At which strain along [111] under uniaxial stress does the mean nearest-neighbour distance of Si3SnC4 (P-43m) reach 1.9457 Å, within 0.0003 Å? This section answers the question with GFN1-xTB calculations in tblite. The runs can only be made at the following settings: -1, -0.5, 0, +0.5 and +1 %.

The search begins with a run at +1 %, which gives 1.9465 Å. To correct a value that is too high, we use the fact that stretching a crystal usually moves its atoms apart. This leads to +0.5 %, and the run gives 1.9455 Å. Since this is close enough to 1.9457 Å, the search is complete.